Search of crystals that contain gallium for a set value of maximum zone-centre phonon frequency without LO shift

Calculations with PET-MAD-S 1.6 in UPET are used to find, among 8 crystals that contain gallium, one whose maximum zone-centre phonon frequency without LO shift is 672.69 cm⁻¹ within 20.00 cm⁻¹. Candidates are taken one at a time.

The table below gives the volume per atom of each candidate, taken from earlier calculations.

| candidate | structure | volume per atom (Å³) |
|---|---|---|
| Y3GaP4 | Pm-3m | 22.2 |
| LiGaSe2 | I-42d | 23.4 |
| Ga2InSb3 | Imm2 | 30.8 |
| AlGa4As3N2 | R3m | 17.6 |
| Ga2In2Bi3P | Pmm2 | 31.7 |
| Ga3Ir4Si | Im-3m | 13.6 |
| Ga2SbP | P-4m2 | 24.3 |
| Sc4GaN5 | R-3m | 10.9 |

In earlier results for crystals that contain gallium, a lower maximum zone-centre phonon frequency without LO shift was mostly found where the volume per atom was larger. This relation, limited to crystals that contain gallium, is used to select candidates.

The first calculation, for Ga2InSb3, yields 212.90 cm⁻¹.

This is too low, so the next candidate has a smaller volume per atom: Ga3Ir4Si, with 13.6 Å³. It gives 227.12 cm⁻¹.

Too low, so the search moves to a smaller volume per atom. Sc4GaN5, at 10.9 Å³, yields 693.80 cm⁻¹.

The search ends here without a result. By the rule applied and the data gathered, the volume per atom of the wanted crystal ought to lie between 10.9 Å³ and 13.6 Å³. No remaining candidate has a value in this window. The closest approach was 693.80 cm⁻¹, for Sc4GaN5.